# Worked example: the thickness of a film with (111) faces at which Li2Se (antifluorite) reaches a given mean nearest-neighbour distance

Here the thickness of a film with (111) faces is varied until the mean nearest-neighbour distance of Li2Se (antifluorite) lies within 0.001 Å of 2.553 Å. Every run uses PBEsol and the program VASP. The calculations can be carried out only at the following settings: 6.9, 10.3, 13.7 and 17.2 Å.

Starting at 10.3 Å, the result is 2.546 Å. We are below the target, but with only one point we cannot say which way to move. A run at 13.7 Å gives 2.553 Å. This meets the target of 2.553 Å within the tolerance, and the search ends after two runs.